This section describes a search for the pressure that brings the minimum direct gap of Al2GaInN4 (P-6m2) to 2.36 eV, within a tolerance of 0.01 eV. All runs used r2SCAN in the unnamed code. The setting can take only the values 0, 2, 4, 6 and 8 GPa, and no other values were available for the calculations.

The search begins at 0 GPa, with a result of 2.15 eV. Because the first run was made at an extreme setting and its value came out too low, the search can move in one direction only. With 2 GPa, the result is 2.22 eV. Fitting a straight line to the last two points gives an estimate of about 6.0 GPa. The next run is at the nearest available setting, 6 GPa, and gives 2.36 eV. That result lies within the tolerance, so the search stops after three runs.